Among 11 crystals that contain selenium, the search looks for one with an electronic permittivity of 4.47, within 0.10. Each candidate is calculated separately with PBEsol in VASP.

The table below collects the band gap of all candidates, as obtained in earlier calculations.

```
candidate      structure  band gap (eV)
ZnPbSe2           P6_3mc           0.80
CsLaSe2             R-3m           2.05
CsRbMgSe2          P-4m2           1.29
Zn4Se3S            P-43m           1.39
Be4SeS3            P-43m           2.44
BaCuSeF           P4/nmm           1.34
Y2Se2S             P-6m2           0.77
CuAg2Se2C3SN3         Cm           1.80
Sr4SeO3            Pm-3m           2.44
BeCd2SeS2           Imm2           1.54
MgZn2Se3           I-4m2           1.57
```

The choice of candidate follows a trend from earlier results for crystals that contain selenium: where the band gap is larger, the electronic permittivity is mostly lower. First calculated is Zn4Se3S. Its electronic permittivity comes out as 7.11. The result is too high, so the next candidate has a larger band gap: Sr4SeO3, with 2.44 eV. It gives 4.52. This crystal meets the target of 4.47, found after two runs.